Finding a crystal with a set effective electron mass among crystals of two elements

In this section I try to find which of 13 crystals of two elements has an effective electron mass of 0.46 mₑ to within 0.01 mₑ, calculating the effective electron mass of one candidate after another with TASK in GPAW. The crystal structures used here had already been relaxed with r2SCAN before these calculations were carried out. The table below gives the band gap for each candidate, taken from earlier calculations.

```
candidate     structure  band gap (eV)
GaN            wurtzite            3.1
PbTe          rock salt            1.7
InP            wurtzite            1.8
CdP2             P2_1/c            1.2
InF3          ReO3 type            6.5
BP             wurtzite            1.3
LiCl          rock salt            9.5
AlP            wurtzite            3.0
BSb         zinc blende            1.1
ZnP2             P2_1/c            1.3
SiO2             P6_222            8.7
BP          zinc blende            1.5
K2Se       antifluorite            4.7
```

Previous results for crystals of two elements reveal a tendency for a larger band gap to accompany a larger effective electron mass, and the candidates were chosen with this in mind.

1. I started with BP (wurtzite), and its effective electron mass comes out as 0.32 mₑ.
2. The result is too low, which points to a larger band gap. The next candidate is therefore GaN, with a band gap of 3.1 eV, and it gives 0.20 mₑ.
3. This does not fit the rule of thumb, since the result for GaN is further from the target, which means that more than the band gap is involved, and the search continues. Since the result is too low, I chose a crystal with a larger band gap next, namely LiCl (9.5 eV), and it gives 0.46 mₑ.

That is within the tolerance, which identifies this crystal as the one being searched for.